# Among crystals of space group Ama2 that contain oxygen, one crystal with the wanted band gap

Which of 11 crystals of space group Ama2 that contain oxygen has a band gap of 3.4 eV, within 0.2 eV? The band gap is calculated with PBEsol in VASP, one candidate at a time. The following table lists the mean atomic mass of each candidate, which is already known.

\begin{tabular}{lr}
\hline
candidate & mean atomic mass (u) \\
\hline
SiO2 & 20 \\
La2YNbO7 & 52 \\
Al2SnO4 & 34 \\
Ga2SnO4 & 46 \\
CaCO3 & 20 \\
GaCd2AgO4 & 58 \\
Ga2PbO4 & 59 \\
Fe2PbO4 & 55 \\
Sn2PClO4 & 46 \\
Al2PbO4 & 46 \\
In2PbO4 & 72 \\
\hline
\end{tabular}

For crystals of space group Ama2 that contain oxygen, previous results indicate that the band gap is mostly smaller where the mean atomic mass is higher. Candidates are chosen accordingly. The calculation for In2PbO4, the first candidate, gives a band gap of 2.4 eV. The result falls short of the target, so the search turns to a lower mean atomic mass. With Ga2PbO4, whose mean atomic mass is 59 u, the value is 3.4 eV. This crystal fulfils the requirement. No further candidates are examined.